We want the share of Na replaced by Li at which the Poisson's ratio of NaBr (rock salt) reaches 0.2500, within 0.0009. PET-OMAD-S calculations in UPET 0.3.1 answer this. Our data set gives results at 0, 25, 75 and 100 % only.

We begin with 75 %. This gives 0.2473. The value is too low. One run does not show which way to go, so we try 100 %. It gives 0.2367. This moves away from the target. So the next run uses 0 %, in the opposite direction. It yields 0.2521. The linear estimate from the last two runs is about 14 %. The nearest setting we can use is 25 %. The result is 0.2478. We find no suitable setting. The target of 0.2500 falls between the results for the neighbouring settings 0 % and 25 %. Both lie outside the tolerance. Of the two, 0 % comes closest with 0.2521. Interpolating in a straight line, we estimate the target at about 12 %.